Identifying a crystal with a chosen maximum gap near the Fermi level among point defects in crystals that contain potassium

This search targets a maximum gap near the Fermi level of 1.070 eV, within 0.090 eV, among 9 point defects in crystals that contain potassium. Each candidate is calculated separately with LDA in VASP 6.6.1.

Earlier calculations give the distance to the site's neighbours of each candidate:

| candidate | crystal structure | defect | mean distance to neighbours (Å) |
|---|---|---|---|
| K2BrCl | R-3m | 14.3% Se | 3.19 |
| K2PtS2 | Immm | Cu-doped, cell of 35 atoms | 2.30 |
| RbKCl2 | P4/mmm | Ba-doped, cell of 32 atoms | 3.09 |
| K2TaNbO6 | P4/mmm | Ti-doped, cell of 40 atoms | 1.97 |
| KNbO3 | Pm | W-doped, +2.25% biaxial strain in the (001) plane, cell of 30 atoms | 1.95 |
| RbKIBr | R3m | Te-doped, cell of 28 atoms | 3.47 |
| KLaTi2O6 | P4/mmm | 16.7% N | 1.92 |
| KNaH2 | P4/mmm | 25% Sr | 2.45 |
| KScO2 | R-3m | Rb-doped, cell of 28 atoms | 2.69 |

Among point defects in crystals that contain potassium, previous calculations indicate that those with a larger distance to the site's neighbours tend to have a larger maximum gap near the Fermi level. The search uses this trend.

The first candidate is Te-doped RbKIBr, with a maximum gap near the Fermi level of 2.769 eV. The value is too high. Next comes Rb-doped KScO2, with a smaller distance to the site's neighbours of 2.69 Å, giving 3.468 eV. The result for Rb-doped KScO2 moved away from the target, against the rule of thumb, so distance to the site's neighbours does not account for everything. To lower the result, the search moves to a smaller distance to the site's neighbours with KLaTi2O6 with 16.7% N (1.92 Å), which gives 1.111 eV. After three runs, this crystal is identified as the one sought.